### Finding the right biaxial strain in the (100) plane for a chosen minimum direct gap in ZrTiO4 (Cmmm)

We look for the biaxial strain in the (100) plane that gives ZrTiO4 (Cmmm) a minimum direct gap of 2.843 eV, within 0.007 eV. Each run is an r2SCAN calculation in Quantum ESPRESSO. The structures themselves were not relaxed here. That was done before, with PBE. Runs were possible at a fixed set of settings only. These were -2.4, -1.6, -0.8 and 0 %.

The first run is at 0 %. It gives 2.706 eV. The search began at an extreme setting. The result came out too low. Only settings on one side can raise it, so −1.6 % is next. The new value is 2.793 eV. Fitting a straight line to the last two runs gives about −2.52 %. So the next run is at −2.4 %. It gives 2.840 eV. The value is within the tolerance. No further runs are needed.